Which of 8 crystals that contain tin has a minimum direct gap of 0.520 eV, within 0.060 eV? We calculate the minimum direct gap one candidate at a time with PBE+D3(BJ) in SIESTA.

For guidance, the known mean atomic mass of every candidate is listed here.

```
candidate,structure,mean atomic mass (u)
SiSnC2,P3m1,42.70
Sn3N4,I-43d,58.88
MgSnO2,P4mm,43.75
MgZn2SnO4,C2/m,42.22
SnSeS,Pmn2_1,76.58
SnO2,CdI2 type,50.24
CdSnO3,R-3,55.82
SnF4,I4/mmm,38.94
```

For crystals that contain tin, earlier results mostly pair a higher mean atomic mass with a smaller minimum direct gap. Candidates are picked with this in mind.

1. For MgZn2SnO4, the first candidate, the result is 1.617 eV.
2. Above target, so we choose a higher mean atomic mass. Sn3N4 (58.88 u) gives 0.493 eV.

The search is therefore over: this crystal meets 0.520 eV.